The aim is to find, among 10 crystals of space group P4/mmm, a crystal whose degree of spin polarisation near the Fermi level is 13 % within 2 %. We use optB86b-vdW in VASP and calculate one candidate at a time. Before these calculations, all structures had been relaxed with PBE.

We already know the mean atomic mass of all candidates. It is listed here.

```
candidate	mean atomic mass (u)
Al2CoRh	54
Co2Pt3Rh	134
MnCoNi6	58
Al2CoNi	43
BaSrRu2O6	52
Al2FeRu	53
NbRuPb2O6	70
Al2CoIr	76
Ba2MnHgS4	82
RbLaRu2O6	52
```

For crystals of space group P4/mmm, earlier results suggest that the mean atomic mass and the degree of spin polarisation near the Fermi level tend to rise together. That helps in choosing which candidate to try.

1. We start with Co2Pt3Rh, which gives 17 %.
2. Since the value is too high, we move to Ba2MnHgS4, which has a lower mean atomic mass (82 u). The result is 71 %.
3. With Ba2MnHgS4, we moved away from the target, which the rule of thumb did not predict. The mean atomic mass alone does not decide the outcome. The search continues. We need a lower value, so we choose Al2CoNi with its lower mean atomic mass of 43 u. It gives 13 %.

This crystal is the one we were looking for.